Searching crystals of four elements for a chosen transverse speed of sound

Which of 12 crystals of four elements had a transverse speed of sound of 4.28 km/s, within 0.10 km/s? The transverse speed of sound was calculated for one candidate at a time with SevenNet-l3i5 in SevenNet. For each candidate, the mean atomic mass was known beforehand:

| candidate | structure | mean atomic mass (u) |
|---|---|---|
| BaSrHgP2 | Cmc2_1 | 97.5 |
| Al2In4As3P3 | P3m1 | 69.2 |
| YScIn2N4 | P2/m | 52.4 |
| Zr2NbCN2 | Imm2 | 52.6 |
| Nb5MoC3N3 | P3m1 | 53.2 |
| HfTiPb2O6 | Amm2 | 73.7 |
| CaNb2PbO6 | P4/mmm | 52.9 |
| Mg2Sc3AlO8 | R-3m | 24.2 |
| ScAl3Ga4O12 | R3 | 29.8 |
| CoNiPt2Ge4 | Pm | 99.8 |
| NaLiTa2O6 | R32 | 48.8 |
| ScNbPb2O6 | Amm2 | 64.8 |

Previous calculations on crystals of four elements had shown a tendency for the transverse speed of sound to be lower when the mean atomic mass was higher. That tendency guided which candidate came next.

1. Mg2Sc3AlO8 was calculated first. Its transverse speed of sound came to 4.57 km/s.
2. Too high, and the search moved to a higher mean atomic mass, choosing ScAl3Ga4O12 (29.8 u), which gave 4.27 km/s.

That was close enough to 4.28 km/s, so this crystal was the one the search had been looking for. It took two runs.